Finding the biaxial strain in its plane that gives ZrTiS6 (single layer) the wanted film height

At which biaxial strain in its plane does the film height of ZrTiS6 (single layer) come to 5.69 Å, within 0.01 Å? Calculations with PET-OMAD-S+D3(BJ) in UPET 0.3.1 answer this. Runs are possible at 0, +1.5, +3 and +4.5 % and at no other setting.

At +4.5 %, the first calculation gives 5.57 Å.
The starting setting sat at the edge of what is available, and the value it produced is too low. That leaves only settings on one side. Running +3 % next gives 5.63 Å.
The straight line through the last two points crosses the target at about +1.5 %. Running at +1.5 %, the closest available setting, gives 5.69 Å.
That is within the accepted range of the target, so the search finishes here.